Using shear strain between [1-100] and [0001] to adjust the mean nearest-neighbour distance of Al4AsP3 (R3m)

The goal is a mean nearest-neighbour distance of 2.3924 Å for Al4AsP3 (R3m), with a tolerance of 0.0003 Å. We vary the shear strain between [1-100] and [0001] and calculate each case with PBE in VASP 6.6.1. Only a fixed set of settings can be run: 0, +2.25, +4.5 and +6.75 %.

A first calculation at +4.5 % gives 2.3899 Å. The result is too low, but one point alone does not show the direction. A second run at +6.75 % gives 2.3848 Å. We moved in the wrong direction. So the next run goes to the other side, to 0 %, which gives 2.3934 Å. The target lies between the results at 0 % and at +4.5 %. So the next run is at +2.25 %, between the two. It gives 2.3918 Å. We have now tried 0 % and +2.25 %, which sit next to each other among the settings. Their results lie on either side of 2.3924 Å, but neither is close enough. The best we can report is +2.25 %, with 2.3918 Å. A straight line between the two points meets the target at roughly +1.4 %.